Search over pressure for a chosen density of GaB3AsN3 (Cm)

At which pressure does the density of GaB3AsN3 (Cm) come to 4.06 g/cm³, within 0.02 g/cm³? This was determined from rev-vdW-DF2 calculations in Quantum ESPRESSO 7.5. It should be kept in mind that calculations are possible at 0, 2, 3 and 4 GPa and at no other settings.

A first calculation was made at 0 GPa, giving 3.73 g/cm³. The value so far is too low. Since pressure raises the density, the next run uses 3 GPa, which gives 3.99 g/cm³. The linear estimate based on the last two points is about 3.8 GPa. Since 4 GPa is the nearest setting that can be used, it was run next and yields 4.05 g/cm³. This falls within the tolerance, so the search is complete after three runs.

The table below lists every run mentioned above, in the sequence in which the runs were made.

| pressure (GPa) | density (g/cm³) |
|---|---|
| 0 | 3.73 |
| 3 | 3.99 |
| 4 | 4.05 |